### Candidates among crystals that contain aluminium for a chosen minimum direct gap

Among 11 crystals that contain aluminium, one with a minimum direct gap of 1.017 eV (tolerance 0.100 eV) is sought. The minimum direct gap is calculated candidate by candidate using PBE in GPAW. All structures used here had previously been relaxed with PBEsol.

The candidates are listed below with their mean atomic mass, which is already known.

\begin{tabular}{lr}
\hline
candidate & mean atomic mass (u) \\
\hline
AlCuSe2 (I-42d) & 62.12 \\
ScAlGaN3 (Cm) & 30.61 \\
ScAlCu2O4 (C2/m) & 32.88 \\
AlInO3 (R-3c) & 37.96 \\
ScAl2GaN4 (Cm) & 28.08 \\
AlGaIn2O6 (P-6m2) & 42.23 \\
AlTlF4 (C2/c) & 51.23 \\
AlHO2 (Pmn2\_1) & 15.00 \\
Sc2AlInN4 (P2/m) & 35.97 \\
AlGaIn2P4 (Cm) & 56.28 \\
Al2GaIn3N6 (P3m1) & 46.02 \\
\hline
\end{tabular}

In earlier results for crystals that contain aluminium, those with a higher mean atomic mass have mostly had a smaller minimum direct gap. This trend, which holds for crystals that contain aluminium, is used to guide the choice.

1. The first candidate is AlTlF4, with a minimum direct gap of 4.442 eV.
2. The result exceeds the target, so a crystal with a higher mean atomic mass is needed. AlCuSe2, with 62.12 u, gives 0.976 eV.

This is the crystal that matches 1.017 eV, so the search finishes here.